KTaO3 (cubic perovskite): finding the biaxial strain in the (001) plane that gives the wanted in-plane stress

The task: find the biaxial strain in the (001) plane at which KTaO3 (cubic perovskite) has an in-plane stress of -9.0 GPa, within 1.0 GPa. We use r2SCAN in VASP 6.6.1 for each run. Pick from -2, -1, +1 and +2 %. Those are the only settings we can run.

At -2 %, the first run gives -11.6 GPa. With the value too low, we look to what we know: more stretching needs more tensile stress. This points to +1 %, which gives 4.9 GPa.

The target is somewhere between the runs at -2 % and +1 %. We pick -1 % from that range. The result is -5.5 GPa. The target of -9.0 GPa is bracketed by -2 % and -1 %, which are neighbouring settings. Both results still fall outside the tolerance. We report -2 % as the closest, with -11.6 GPa. If we draw a straight line between the two results, the target sits at about -1.6 %.